Which of 11 crystals of three elements has a band gap of 2.492 eV, to within 0.100 eV? The band gap is obtained candidate by candidate from PBE0@PBE calculations in GPAW. The geometries used here come from an earlier relaxation with PBEsol.

The following table gives the known mean atomic mass of every candidate.

\begin{tabular}{lr}
\hline
candidate & mean atomic mass (u) \\
\hline
SiGe5N8 (R-3m) & 35.9 \\
Cd2P3I (C2/c) & 74.1 \\
Na3NbO8 (I-42m) & 24.2 \\
Cd3SeS2 (P3m1) & 80.1 \\
Sr3MgO4 (Pm-3m) & 43.9 \\
SrSnO3 (I4/mcm) & 50.9 \\
LiBiSe2 (R-3m) & 93.5 \\
CdSeO4 (Pmn2\_1) & 42.6 \\
Si2P2O (Cmc2\_1) & 26.8 \\
RbLiS (P4/nmm) & 41.5 \\
AlGa3O6 (Cm) & 33.2 \\
\hline
\end{tabular}

For crystals of three elements, previous results show a smaller band gap in most cases where the mean atomic mass is higher. This relation directs the search.

The first candidate is CdSeO4, with a band gap of 4.755 eV.

The value lies above the target. The search therefore moves to Cd3SeS2, with a higher mean atomic mass of 80.1 u, and obtains 2.402 eV.

This crystal thus meets the target of 2.492 eV within the tolerance and ends the search after two runs.